Finding a desired surface energy among films with (110) faces that contain antimony

Target: a surface energy of 0.398 J/m², within 0.060 J/m². Candidates: 14 films with (110) faces that contain antimony. Method: PET-OMat-S in UPET, one candidate per run. Known values of mean nearest-neighbour distance from earlier calculations:

| candidate | crystal structure | film | mean nearest-neighbour distance (Å) |
|---|---|---|---|
| HoSb(110) | rock salt | 4.3 Å | 2.972 |
| InSb(110) | zinc blende | 4.7 Å | 2.833 |
| TaFeSb(110) | half-Heusler | 8.3 Å | 2.474 |
| PdBiSb(110) | P-1 | 9.4 Å | 2.741 |
| CdAuSb(110) | half-Heusler | 7.1 Å | 2.812 |
| AlSb(110) | zinc blende | 19.6 Å | 2.687 |
| FeSb2(110) | Pnnm | 8.6 Å | 2.556 |
| SnSb(110) | P4/mmm | 8.7 Å | 2.953 |
| MnNi2Sb(110) | Heusler | 6.3 Å | 2.546 |
| YSb(110) | rock salt | 13.0 Å | 3.057 |
| MgCuSb(110) | half-Heusler | 10.9 Å | 2.638 |
| ScNiSb(110) | half-Heusler | 6.4 Å | 2.560 |
| TiCoSb(110) | half-Heusler | 8.3 Å | 2.419 |
| GaSb(110) | zinc blende | 8.6 Å | 2.681 |

In earlier results for films with (110) faces that contain antimony, a lower surface energy mostly comes with a larger mean nearest-neighbour distance. Candidates are chosen with this in mind.

First, MnNi2Sb(110): the surface energy is 0.974 J/m². Too high, so a crystal with a larger mean nearest-neighbour distance is tried: CdAuSb(110), at 2.812 Å, which gives 0.299 J/m². By a straight line through the last two points, the target lies near a mean nearest-neighbour distance of 2.773 Å. We take PdBiSb(110), with 2.741 Å, and obtain 0.400 J/m². This crystal matches the target of 0.398 J/m². No further candidates are needed.